This section asks which strain along [1-100] under uniaxial stress gives ScGe2SbSe5 (P3m1) a uniaxial stress of −1.17 GPa, within 0.20 GPa. Each run is a rev-vdW-DF2 calculation in VASP 6.6.1. The choice is restricted to the settings -3, -1.5, +1.5 and +3 %, since runs are possible at these values only.

The search begins at −3 %, with a result of −2.37 GPa.

It is well established that more stretching needs more tensile stress. With the current value too low, the sensible next choice is +1.5 %, and it yields 0.91 GPa.

From a linear estimate based on the last two runs, the target lies at about −1.4 %. Running at −1.5 %, the nearest available setting, yields −1.17 GPa.

This is close enough to the target of −1.17 GPa, within the tolerance, and the search ends after three runs.